At which biaxial strain in the (001) plane does the volume per atom of FeS2 (Pnnm) reach 13.19 Å³, within 0.04 Å³? Calculations with PET-OMAD-S in UPET 0.3.1 answer this. Values are available at -2, -1, 0, +1 and +2 %. Other settings have no entries.

At 0 %, the first run gives 13.00 Å³. So far the result is too low. We know that stretching a crystal usually gives it more volume. This points to +2 %, which gives 13.38 Å³. By a straight line through the last two points, the target lies at about +1.0 %. Nearest setting: +1 %. Result: 13.19 Å³. This is within the tolerance. The search ends here.